This search covers 9 crystals of space group P2_1/m. The target is a maximum zone-centre phonon frequency without LO shift of 245.58 cm⁻¹, with a tolerance of 10.00 cm⁻¹, and I calculate the candidates singly with SevenNet-0 in SevenNet 0.13.0. Earlier calculations already provide the bulk modulus of each candidate. I list these values here.

| candidate | bulk modulus (GPa) |
|---|---|
| WMoO6 | 155.67 |
| Pd4Si3Ge | 129.36 |
| NiPt3Si4 | 160.83 |
| NbVC | 177.43 |
| Al2NiPd | 152.30 |
| Pd2SiGe | 117.79 |
| NiPd2IrGe2 | 143.43 |
| NiPdSi2 | 156.07 |
| Mn2Cu2SbAs | 54.23 |

To choose the next candidate, I relied on earlier results for crystals of space group P2_1/m: in these, a higher bulk modulus mostly comes with a higher maximum zone-centre phonon frequency without LO shift. Starting with NiPdSi2, I get 349.13 cm⁻¹ for the maximum zone-centre phonon frequency without LO shift. Above target, so the next candidate is NiPd2IrGe2, with a lower bulk modulus of 143.43 GPa. It gives 247.47 cm⁻¹. I therefore ended the search here, since this is the crystal I set out to find.